**Which pressure brings Mg2Sn (antifluorite) to the target density?**

At which pressure does the density of Mg2Sn (antifluorite) come to 3.66 g/cm³, within 0.01 g/cm³? We answer this with PBE calculations in SIESTA 5.4.2. The workflow supports runs at 0, 0.5, 1 and 2 GPa and at no other settings.

The first run, at 1 GPa, gives 3.58 g/cm³. The value so far is too low. Since pressure raises the density, the next setting to try is 2 GPa, which gave 3.65 g/cm³. That is within the tolerance, so the search stops here.